The search concerns 13 crystals of space group I-4m2 that contain arsenic, and the goal is a volume per atom of 24.31 Å³, within 0.50 Å³. With r2SCAN in VASP, the candidates are calculated one at a time.

The following table gives the mean atomic mass, known already, for all candidates.

| candidate | mean atomic mass (u) |
|---|---|
| AlB2AsP2 | 30.9 |
| SrMnCuAs2 | 71.2 |
| Ga3Sb2As | 87.9 |
| In2CuAsSe2 | 87.7 |
| Ga2InBi2As | 124.5 |
| B3AsN2 | 22.6 |
| Al3SbAs2 | 58.8 |
| Ga3In2SbAs4 | 86.0 |
| Al2Ga3As5 | 63.8 |
| AlIn2As2N | 70.1 |
| Ga3AsP2 | 57.7 |
| Ga2InAsP2 | 65.2 |
| Ga2InAs3 | 79.8 |

Earlier results for crystals of space group I-4m2 that contain arsenic show that those with a higher mean atomic mass mostly have a larger volume per atom. This trend guides the choice of candidates.

1. The first candidate is Ga3In2SbAs4, whose volume per atom comes out at 26.15 Å³.
2. Above the target as it is, this result calls for a crystal with a lower mean atomic mass. The choice falls on Ga2InAs3, with 79.8 u, which gives 24.60 Å³.

Here the target of 24.31 Å³ is met, and the crystal in question has been found after two runs.